**Crystals of four elements with a given band gap**

The search seeks, among 16 crystals of four elements, one with a band gap of 4.55 eV to within 0.20 eV, calculating each candidate in turn with HSE06@PBE in GPAW. Structural relaxation preceded the calculations and was done with PBE.

The mean atomic mass of each candidate is already known:

| candidate | mean atomic mass (u) |
|---|---|
| Ga3InAsP3 (Cm) | 61 |
| In2CdTe2Se2 (C2) | 108 |
| CaZrAl2O6 (R32) | 28 |
| MgZnCd8Se10 (Pm) | 89 |
| GaIn2AsP2 (Cm) | 73 |
| K2Mg2BiSb (P4mm) | 76 |
| Ba3Zr2HfO9 (Cmmm) | 61 |
| Al2Ga5InN8 (Cm) | 39 |
| Li4H3BrO3 (P2_1/m) | 14 |
| TaNb3N4O4 (Cm) | 48 |
| BaSrHf2O6 (Amm2) | 68 |
| BiSbTe2Se (Pm) | 133 |
| Cd12Te2Se9S (Cm) | 98 |
| MgNb2Pb3O9 (P-3m1) | 65 |
| KYHf2O6 (Fm-3m) | 58 |
| Y2C2N4O (C2/c) | 30 |

For crystals of four elements, earlier results indicate that the band gap mostly falls as the mean atomic mass rises: a higher mean atomic mass usually means a smaller band gap. This informs the selection.

For In2CdTe2Se2, the first candidate, the band gap comes out as 1.30 eV. Since the value is too low, KYHf2O6 follows, with its lower mean atomic mass of 58 u. The result is 4.45 eV. This crystal is therefore the one sought, and the search ends.